This search asks at which strain along [110] under uniaxial stress the volume per atom of CrWN (P4/nmm) reaches 10.73 Å³, within 0.01 Å³. PBE calculations in Quantum ESPRESSO answer it. For this question, the data set offers runs at -1, 0, +1 and +2 % and nowhere else.

A first run at 0 % returns 10.79 Å³.

The value so far is too high. Since stretching a crystal usually gives it more volume, the search moves to −1 %, which gives 10.73 Å³. With this result inside the tolerance, the search is complete.